# Looking among crystals that contain nitrogen for one with the wanted longitudinal speed of sound

Using PBEsol in VASP, the longitudinal speed of sound of 11 crystals that contain nitrogen is calculated one at a time until one comes to 9.11 km/s, within 0.20 km/s. Earlier calculations give the volume per atom for every candidate, as follows:

```
candidate   structure  volume per atom (Å³)
AlN               R3m                10.478
Sc2AlIn3N6       C2/m                11.453
Hf2AlN           R-3m                15.439
Si3GeSn2N8        R3m                10.156
Al2GaInN4       P-42m                11.825
B4PN3           P-43m                 7.273
TiMoN2       P6_3/mmc                 9.635
Y2AlN3           Immm                12.528
ZrHfTi2N4        Pmm2                10.467
Li6I3N          P-3m1                19.258
Al2GaN3         P-3m1                 8.659
```

In earlier results for crystals that contain nitrogen, the ones with a larger volume per atom were mostly the ones whose longitudinal speed of sound was lower, and that guided the order of the search. I started with ZrHfTi2N4, which gave 7.62 km/s. The result lies below the target. The next candidate was Al2GaN3, with a smaller volume per atom of 8.659 Å³, and it gave 9.82 km/s. Drawing a straight line through the last two results, the target should lie near a volume per atom of 9.242 Å³. The closest remaining candidate is TiMoN2 (9.635 Å³), which gave 9.11 km/s. Since that is close enough to 9.11 km/s, this crystal is the one the search was meant to find, and the search ends after three runs.